Target: a density of 6.16 g/cm³ for Ti2FeRuO6 (R3), within 0.01 g/cm³. Calculations with PET-OMAD-S in UPET search over pressure. Only the settings 0, 1.5, 3 and 4.5 GPa are available for runs.

At 0 GPa, the result is 6.04 g/cm³. Because pressure raises the density, a value that is too low points to 1.5 GPa. That setting gives 6.08 g/cm³. A straight line through the last two runs reaches the target at about 4.5 GPa. The nearest available setting, 4.5 GPa, gives 6.15 g/cm³. This is within tolerance of the target, 6.16 g/cm³, and the search ends after three runs.

Every run described, listed in order:

```
pressure (GPa)  density (g/cm³)
0                          6.04
1.5                        6.08
4.5                        6.15
```